## Which pressure brings CaS (rock salt) to the wanted longitudinal speed of sound

To find the pressure at which the longitudinal speed of sound of CaS (rock salt) comes to 6.75 km/s (within 0.02 km/s), I did a series of PBEsol calculations with Quantum ESPRESSO. Only 0, 1, 2, 3 and 4 GPa are available as settings for these runs.

The run at 2 GPa came first, with 6.85 km/s. The value was above the target, so I added a run at 4 GPa to see the direction. That gave 7.05 km/s.

Going by a straight line through the last two points, about 1.0 GPa should hit the target. The nearest setting, 1 GPa, gave 6.75 km/s. With that, the target of 6.75 km/s is met within the tolerance, and the search is done.